Here's the question: at which biaxial strain in the (001) plane does the volume per atom of WMoO6 (Cmcm) reach 13.3 Å³, to within 0.1 Å³? We answer it with PBEsol calculations in VASP 6.6.1. The runs available to us cover -4.5, -3, -1.5 and 0 %, and nothing in between.

Our first run is at 0 %, and it returns 13.9 Å³. With the value too high, and given that stretching a crystal usually gives it more volume, the next setting to try is -1.5 %. It gives 13.6 Å³. If the change were linear, the target would be at about -3.0 %. Nearest to that is -3 %, and the run there gives 13.3 Å³. Close enough to 13.3 Å³, and the search ends after three runs.

Here are all the runs from above, listed in the order they were done.

| strain (%) | volume per atom (Å³) |
|---|---|
| 0 | 13.9 |
| -1.5 | 13.6 |
| -3 | 13.3 |